We want to find the biaxial strain in the (10-10) plane at which SrGaGeH (P3m1) has a density of 4.93 g/cm³, give or take 0.01 g/cm³. To do so, we run calculations with PBE in GPAW 26.7.0. Only the following settings can be computed: -2, -1, 0, +1 and +2 %.

At 0 %, the starting point, the result is 4.85 g/cm³. With the current result too low, physics offers a clear hint: stretching a crystal usually lowers its density. Following that hint, the search moves to −1 %, which gives 4.92 g/cm³. That result lies within the tolerance, and the search ends here, after two runs.